The task: find the biaxial strain in the (001) plane at which ScAlO3 (Pnma) has a density of 4.42 g/cm³, within 0.01 g/cm³. We calculate with PET-MAD-S 1.6 in UPET. Here the calculation accepts only a few settings, namely -2.4, -1.2, 0, +1.2 and +2.4 %.

At 0 %, our first run yields 4.28 g/cm³.

So far the result is too low. We know that stretching a crystal usually lowers its density. This points us to -1.2 %, and the run there gives 4.35 g/cm³.

We fit a straight line to the last two runs and read off about -2.4 %. The run at -2.4 %, nearest to that, gives 4.42 g/cm³.

The result matches 4.42 g/cm³ within the tolerance, which ends the search.